# A worked search through crystals of space group R3m for a given maximum zone-centre phonon frequency without LO shift

Among 9 crystals of space group R3m, the one with a maximum zone-centre phonon frequency without LO shift of 270 cm⁻¹ is to be found, to within 10 cm⁻¹. The candidates are calculated one at a time in VASP 6.6.1 with PBEsol. Earlier calculations have provided the bulk modulus of all candidates. They are collected in the following table.

| candidate | bulk modulus (GPa) |
|---|---|
| BeCdSeS | 66 |
| NaSbTeSe | 35 |
| Li2Mg2CO | 78 |
| In4AsP2N | 71 |
| Al2Ga2SbAs3 | 65 |
| MgZnS2 | 67 |
| Ga5Sb3P2 | 61 |
| Al3Ga2As3P2 | 77 |
| MgZnTeSe | 49 |

Among crystals of space group R3m, a higher bulk modulus has mostly been found together with a higher maximum zone-centre phonon frequency without LO shift in earlier results. The search is guided by this rule.

1. To begin with, the maximum zone-centre phonon frequency without LO shift of Al2Ga2SbAs3 is calculated. It is 356 cm⁻¹.
2. This result is too high, so a crystal with a lower bulk modulus is chosen next: Ga5Sb3P2, whose bulk modulus is 61 GPa. It gives 349 cm⁻¹.
3. A lower bulk modulus should bring the value down, so MgZnTeSe is chosen, with 49 GPa. Its result is 272 cm⁻¹.

The target, 270 cm⁻¹, is met within the tolerance, so the search ends with this crystal after three runs.